# A search among crystals of two elements for a prescribed quasiparticle mass enhancement

From a pool of 10 crystals of two elements, one candidate at a time is calculated with PBEsol+DMFT in w2dynamics 1.1.5 on the bands of Quantum ESPRESSO 7.5, with the goal of finding a quasiparticle mass enhancement of 1.20 to within 0.01. The calculations employ structures relaxed in advance with r2SCAN. The calculations assume a paramagnet at 600 K. The table below gives the maximum lasting d-shell moment of each candidate, taken from previous calculations.

| candidate | structure | max. lasting moment of a d shell (μB) |
|---|---|---|
| Pd3Se2 | R32 | 0.030 |
| Mn2P | I4/mcm | 0.748 |
| VGa | Cmcm | 0.277 |
| PtRu2 | Immm | 0.107 |
| VGe | P2_13 | 0.192 |
| NbO2 | I4_1/amd | 0.038 |
| WMo | Fd-3m | 0.031 |
| PdTe | NiAs type | 0.034 |
| Rh2Ir | Immm | 0.093 |
| Ti3Al | Cu3Au type | 0.225 |

In the case of crystals of two elements, earlier work shows that a larger maximum lasting d-shell moment is largely associated with a larger quasiparticle mass enhancement, and the search is steered accordingly.

The first candidate, WMo, gives a quasiparticle mass enhancement of 1.05.

With the value too low, a larger maximum lasting d-shell moment is sought, and VGe (0.192 μB) is selected. It returns 1.30.

The last two results, joined by a straight line, point to a maximum lasting d-shell moment of about 0.128 μB. Among the candidates left, PtRu2 is nearest, with 0.107 μB, and gives 1.18.

The search concludes without identifying a suitable crystal. The data gathered so far, together with the search criterion, place the required maximum lasting d-shell moment in the range 0.107 μB to 0.192 μB, yet no candidate still awaiting calculation lies in this range. The nearest value, 1.18, belongs to PtRu2.